**Which of the films that contain sodium has the wanted ionisation energy?**

Here the question was which of 15 films that contain sodium reaches an ionisation energy of 7.84 eV, to within 0.20 eV. The candidates were done one after another with HSE06@PBE in GPAW. The structures were not relaxed with the same method. That step had been done with PBE beforehand.

We already have the band gap of each candidate from previous calculations. They are:

| candidate | crystal structure | film | band gap (eV) |
|---|---|---|---|
| Na2Te(110) | antifluorite | 7.8 Å | 2.572 |
| Na2Nb2SeO5(10-11) | – | 9 Å, Se at the surface | 3.802 |
| NaCl(110) | rock salt | 6.0 Å | 5.294 |
| NaAlO2(010) | Pna2_1 | 10.6 Å | 4.630 |
| NaBiS2(100) | Fdd2 | 10.2 Å | 1.506 |
| NaF(001) | rock salt | 11.7 Å | 7.684 |
| NaInF4(11-20) | R-3m | 5.8 Å | 6.657 |
| Na2Se(110) | antifluorite | 14.5 Å | 2.778 |
| NaBr(001) | rock salt | 6.0 Å | 5.402 |
| KNaTe(001) | Pnma | 14.1 Å | 2.494 |
| RbNaHI(110) | P4mm | 9.2 Å | 4.057 |
| Na2BrF(110) | P4/mmm | 14.0 Å | 5.946 |
| NaSb(001) | P2_1/c | 16.7 Å | 1.155 |
| Na2ZnGeO4(010) | C2/m | 4.5 Å | 2.499 |
| KNaSe(001) | Pnma | 8.8 Å | 2.571 |

For films that contain sodium, earlier results suggest a trend: the band gap and the ionisation energy tend to rise together, so those with a larger band gap mostly have a higher ionisation energy. This guides which one to pick. For the first run I took NaBiS2(100), and the result is 5.35 eV. The result is below the target. I therefore moved to a crystal with a larger band gap, namely Na2Nb2SeO5(10-11) (3.802 eV), which gives 6.87 eV. A linear estimate from the last two runs gives a band gap of roughly 5.267 eV. The nearest crystal still available is NaCl(110) (5.294 eV), with a result of 7.12 eV. That is too low, so the next candidate should have a larger band gap: Na2BrF(110), with a band gap of 5.946 eV. It gives 7.76 eV. That is close enough to 7.84 eV, so the search stops with this crystal.